# On the formation energy of crystals that contain indium and the search for a target value

We search 14 crystals that contain indium for a formation energy of −1.5740 eV/atom, allowing a tolerance of 0.0500 eV/atom. Each candidate is treated individually with VASP at the r2SCAN level. The following table gives the mean nearest-neighbour distance of the candidates, taken from previous calculations.

```
candidate       structure  mean nearest-neighbour distance (Å)
MgZrInIr            F-43m                               2.8567
In6PN5                 Cm                               2.1971
In7Sb3P4              R3m                               2.6266
YScInN3              I4mm                               2.2746
Al5In3As8            P3m1                               2.4970
Ga3In2SbAs4         I-4m2                               2.5473
AlGaInTe3            C2/m                               2.9036
Al2InAs2P            Imm2                               2.4535
LiInO2             P4/mmm                               2.0004
AlInPt6            P4/mmm                               2.7462
GaInPt       half-Heusler                               2.6840
InBiO3               Pnma                               2.1865
Zn2Al3InO8           R-3m                               1.9433
Al2GaInP4              Cm                               2.3795
```

As earlier results for crystals that contain indium show, candidates whose mean nearest-neighbour distance is larger usually have a formation energy that is higher as well. The search is steered by this trend. The initial candidate, Ga3In2SbAs4, returns a formation energy of −0.3436 eV/atom. This result is too high, so a crystal with a smaller mean nearest-neighbour distance is chosen next: Zn2Al3InO8, with a mean nearest-neighbour distance of 1.9433 Å. It gives −2.6054 eV/atom. The linear estimate based on the preceding two results gives a mean nearest-neighbour distance of roughly 2.2187 Å. We therefore calculate In6PN5 (2.1971 Å), the closest remaining candidate, and obtain −0.0731 eV/atom. From a straight line through the last two results, a mean nearest-neighbour distance of about 2.0467 Å is expected to meet the target. The remaining candidate nearest to this is LiInO2, at 2.0004 Å, giving −1.5865 eV/atom. Accordingly, this is the crystal in question, and the search ends here.